**Finding a target mean nearest-neighbour distance among crystals that contain tin**

The aim is to find, among 11 crystals that contain tin, one with a mean nearest-neighbour distance of 2.2523 Å, within 0.0300 Å. Candidates are calculated one by one with PBE in VASP. Known values of mean atomic mass for the candidates:

```
candidate,structure,mean atomic mass (u)
Gd2Sn2O7,Fd-3m,60.36
Si3Ge3Sn2C2,Imm2,56.36
Li2SnPbI6,P4/m,110.12
LaTaSn2O6,R-3,65.33
Ge2SnTe2Se,Cm,99.69
Si7Ge2Sn2C,Cm,49.27
Cd3SnSe2S2,P3m1,84.75
Li4InAuSn2,R-3m,72.12
AuSn4,Ccce,134.36
TiCoSn,P6_3/mmc,75.17
Hf2GeSnO8,Cmm2,56.36
```

For crystals that contain tin, previous results link a higher mean atomic mass to a larger mean nearest-neighbour distance in most cases, which informs the next choice.

Run 1 is Li2SnPbI6. Its mean nearest-neighbour distance is 3.2220 Å. To bring the value down, Si7Ge2Sn2C is taken next, with a lower mean atomic mass of 49.27 u. It gives 2.2714 Å. This is the crystal that was looked for, after two runs.